### Searching among films with (010) faces for a crystal with a chosen electron affinity

Among 12 films with (010) faces, one with an electron affinity of 2.2 eV within 0.1 eV is sought. The calculations use PBE+D3(BJ) in SIESTA, one candidate at a time. Before these calculations, all structures were relaxed with PBEsol.

From earlier calculations, band gap is already known for each candidate:

```
candidate        crystal structure    film  band gap (eV)
CsPbBr3(010)                  Pnma   4.5 Å            3.9
La2S2O(010)                   Pnma   4.1 Å            2.6
Al4AsP3(010)                    Cm   3.9 Å            2.2
Si3GeO8(010)                  Immm   9.0 Å            2.9
MgZn2CdO4(010)                  Cm   8.3 Å            1.5
GaIn4AsP4(010)                  Cm   8.2 Å            1.3
AlIn2P3(010)                  Imm2  12.2 Å            1.3
AlGa2As3(010)                   Cm  18.1 Å            1.0
LiAuTe4(010)                  P2/c   4.4 Å            0.9
ZnCdHg4Se6(010)                 Cm  19.2 Å            0.5
SiGeSnN4(010)               P2_1/m   7.8 Å            0.3
Si2GeN4(010)                P2_1/m   7.4 Å            1.0
```

For films with (010) faces, earlier results indicate that electron affinity mostly falls where band gap is larger. The search uses this to pick candidates.

The first candidate is AlGa2As3(010), with an electron affinity of 4.0 eV. Since the result is too high, Si3GeO8(010) is chosen next for its larger band gap of 2.9 eV, and it gives 4.8 eV. Contrary to the rule of thumb, the value for Si3GeO8(010) lies further off, so band gap does not settle everything. The search goes on from here. Since the result is above the target, CsPbBr3(010) is chosen next for its larger band gap of 3.9 eV. Its result is 2.3 eV. That matches 2.2 eV closely enough, so the search stops after three runs.